For HfO2 (P4_2/nmc), the share of Hf replaced by Ti is sought at which the volume per atom equals 10.770 Å³ to within 0.050 Å³. The volume per atom is calculated with PBEsol using CP2K 2026.2. Only the settings 0, 25, 50, 75 and 100 % were available for the calculations.

At 75 %, the result was 10.040 Å³. The value falls short of the target, and one run alone does not indicate the direction. A second run at 25 % gave 10.634 Å³.

The change was in the right direction but insufficient, so the setting was moved further, to 0 %. It gave 10.767 Å³. The result agrees with the target of 10.770 Å³ within the tolerance, so no further runs are needed. The search took three runs.